Which of 9 crystals of three elements has a maximum zone-centre phonon frequency without LO shift of 646 cm⁻¹, within 20 cm⁻¹? To find out, we calculate the maximum zone-centre phonon frequency without LO shift with SevenNet-l3i5 in SevenNet 0.13.0, one candidate at a time. The following table gives, for each candidate, the volume per atom found in earlier calculations.

```
candidate        volume per atom (Å³)
Ge4Sn5Pb (R3m)                  31.49
ZnIn2S4 (I-4)                   25.01
Ca4MnS5 (P-6m2)                 26.91
MoSnO5 (Amm2)                   14.52
Al3As2P (Imm2)                  22.46
NbVC2 (P-6m2)                   12.31
Ta2Nb3P5 (C2/m)                 16.31
Bi2TeC (Cm)                     24.96
AgHF2 (R-3m)                    14.91
```

To choose among the candidates, we relied on a trend seen in earlier results for crystals of three elements: a larger volume per atom mostly goes with a lower maximum zone-centre phonon frequency without LO shift.

First we calculate Al3As2P, which gives 406 cm⁻¹. That lies below the target, so we move to Ta2Nb3P5, which has a smaller volume per atom of 16.31 Å³. The calculation gives 362 cm⁻¹. The result for Ta2Nb3P5 moved away from the target, against the rule of thumb. So the volume per atom is not all that counts, and we continue the search. Since we are below the target, we look for a smaller volume per atom. For NbVC2 it is 12.31 Å³, and the result is 659 cm⁻¹. That matches the target of 646 cm⁻¹, and so this crystal is the one sought. The search took three runs in total.